Which of 13 crystals of space group I4/mmm has a formation energy of -0.4779 eV/atom, to within 0.1000 eV/atom? To answer this, the formation energy is calculated with r2SCAN in VASP 6.6.1 for one candidate at a time. For each candidate, the mean nearest-neighbour distance has been determined in earlier calculations. These values are collected below.

```json
[
  {"candidate": "TiAl3", "mean nearest-neighbour distance (Å)": 2.70},
  {"candidate": "BaRh2B2", "mean nearest-neighbour distance (Å)": 2.37},
  {"candidate": "Y2GaN3", "mean nearest-neighbour distance (Å)": 2.18},
  {"candidate": "NaIn2", "mean nearest-neighbour distance (Å)": 3.26},
  {"candidate": "CdPb3Te4", "mean nearest-neighbour distance (Å)": 3.15},
  {"candidate": "TiNb2N3", "mean nearest-neighbour distance (Å)": 2.13},
  {"candidate": "Sr2SnO4", "mean nearest-neighbour distance (Å)": 2.15},
  {"candidate": "LiCu3", "mean nearest-neighbour distance (Å)": 2.54},
  {"candidate": "LuYCl2F4", "mean nearest-neighbour distance (Å)": 2.25},
  {"candidate": "CaS2", "mean nearest-neighbour distance (Å)": 2.40},
  {"candidate": "Zr2Pb3O7", "mean nearest-neighbour distance (Å)": 2.20},
  {"candidate": "LaNi2Ge2", "mean nearest-neighbour distance (Å)": 2.55},
  {"candidate": "Hf2Ti3N5", "mean nearest-neighbour distance (Å)": 2.14}
]
```

The choice is guided by a trend in earlier results for crystals of space group I4/mmm: those with a larger mean nearest-neighbour distance mostly show a higher formation energy.

The first candidate is TiNb2N3, for which the formation energy comes out as -1.4348 eV/atom.

Since the value falls short of the target, the next candidate should have a larger mean nearest-neighbour distance. The choice falls on CaS2 (2.40 Å), which gives -1.4440 eV/atom.

The result for CaS2 has moved away from the target, contrary to the rule of thumb, which indicates that the mean nearest-neighbour distance is not the only factor involved. The search nonetheless continues. Being too low, this value points to a crystal with a larger mean nearest-neighbour distance. TiAl3, with 2.70 Å, is calculated next and gives -0.4377 eV/atom.

The result matches the target of -0.4779 eV/atom, so this crystal is the one sought.